# Which biaxial strain in the (10-10) plane gives Co4Si3Ge (R3) the mean nearest-neighbour distance we want

So for Co4Si3Ge (R3), we're looking for the biaxial strain in the (10-10) plane where the mean nearest-neighbour distance comes out at 2.29 Å, within 0.01 Å. The runs are PBEsol, done in GPAW 26.7.0. We can't pick any setting we like. We can run at -3.6, -2.4, -1.2 and 0 %, and only there.

Start with 0 %. It comes out at 2.32 Å. Our value is too high. Because stretching a crystal usually moves its atoms apart, the next step is -1.2 %. It gives 2.31 Å. The straight line through the last two results reaches the target near -3.6 %. So next is -3.6 %, the closest we have. That gives 2.27 Å. Draw a straight line through the last two runs. It hits the target at about -2.4 %. The nearest setting we can use is -2.4 %. There we get 2.29 Å. Close enough to 2.29 Å. We can stop.

Let's put all the runs in one table, first to last.

```
strain (%)  mean nearest-neighbour distance (Å)
0                                          2.32
-1.2                                       2.31
-3.6                                       2.27
-2.4                                       2.29
```